The density of SiO2 (C2/c) is to reach 2.615 g/cm³, within 0.005 g/cm³, by choice of the strain along [001] under uniaxial stress. Runs use non-SCC DFTB in DFTB+. The settings open to calculation are -1, 0, +1 and +2 %, and no others.

At 0 % the result is 2.650 g/cm³. The value so far is too high. Since stretching a crystal usually lowers its density, the next run uses +1 %, which gives 2.615 g/cm³. The result is within the tolerance, and the search stops.